Surface energy among films with (0001) faces

Which of these 10 films with (0001) faces has a surface energy of 1.369 J/m², within 0.070 J/m²? Each candidate is calculated in turn, with PET-OMAD-S+D3(BJ) in UPET. From earlier calculations, the mean nearest-neighbour distance is known for every candidate. It is listed below.

| candidate | crystal structure | film | mean nearest-neighbour distance (Å) |
|---|---|---|---|
| CrSi2(0001) | P6_422 | 10.5 Å | 2.39 |
| MgSnO3(0001) | R-3 | 14.1 Å | 2.00 |
| Rh2O3(0001) | R-3c | 9.2 Å | 1.95 |
| Si3N4(0001) | P6_3/m | 4.4 Å | 1.67 |
| Sn3N4(0001) | P6_3/m | 3.5 Å | 2.01 |
| Y2O3(0001) | R-3c | 10.0 Å | 2.15 |
| In2S3(0001) | R-3c | 8.8 Å | 2.56 |
| AlGaO3(0001) | R-3 | 17.7 Å | 1.86 |
| GeO2(0001) | P3_121 | 5.6 Å | 1.70 |
| Ge3N4(0001) | P6_3/m | 4.7 Å | 1.78 |

Earlier results for films with (0001) faces show a trend. Those with a larger mean nearest-neighbour distance mostly have a lower surface energy. This guides the choice.

The search begins with AlGaO3(0001), whose surface energy is 1.552 J/m².

The last result is too high. So a crystal with a larger mean nearest-neighbour distance is next: MgSnO3(0001), with 2.00 Å. It gives 1.368 J/m².

The result is within the tolerance. The search ends with this crystal.